# Biaxial strain in the (010) plane as a control on the in-plane stress of CdHg3O4 (Pm)

Goal: an in-plane stress of 1.3 GPa for CdHg3O4 (Pm), within 0.3 GPa, by choice of biaxial strain in the (010) plane. The runs are done with optB86b-vdW in VASP. Only the settings -2, -1, +1 and +2 % are available for runs.

We start at +2 % and obtain 2.2 GPa. The value so far is too high. Since more stretching needs more tensile stress, the next run uses +1 %. It gives 1.2 GPa. The deviation from the target of 1.3 GPa is within the tolerance, so no further runs are needed.